To establish the pressure that gives MgPbS2 (P3m1) a band gap of 1.43 eV, within 0.02 eV, a series of r2SCAN calculations is run in GPAW. Calculations are available only at 0, 2, 4 and 8 GPa.

A first calculation at 4 GPa yields 1.24 eV. The value lies below the target, but with only one point the direction in which to proceed is undetermined. A run at 8 GPa gives 1.06 eV.

The last two results, joined by a straight line, point to about -0.2 GPa. The nearest available setting is used, at 0 GPa, and gives 1.43 eV. This lies within the tolerance, and no further runs are required.

The table below summarises every run described above, in the sequence in which it was performed.

\begin{tabular}{lr}
\hline
pressure (GPa) & band gap (eV) \\
\hline
4 & 1.24 \\
8 & 1.06 \\
0 & 1.43 \\
\hline
\end{tabular}